The band gap of Si7SnC8 (R3m) should come to 1.68 eV, within 0.01 eV. The question is which biaxial strain in the (0001) plane achieves this, and GFN1-xTB calculations in tblite 0.8.0 settle it. The atomic positions and cells come from an earlier relaxation with r2SCAN. The calculations could be run only at -1, 0, +1 and +2 %.

A first run at +2 % returns 1.85 eV. The first result, from an end of the range, was too high. All remaining settings lie on one side of it. The next choice is 0 %. That run returns 1.77 eV.

That was the right direction, just too short a step. So we push on to −1 %. The result is 1.68 eV. The value falls within the tolerance. With three runs, the search is complete.

Here are all the runs, in the order they were carried out.

```
strain (%)  band gap (eV)
2                    1.85
0                    1.77
−1                   1.68
```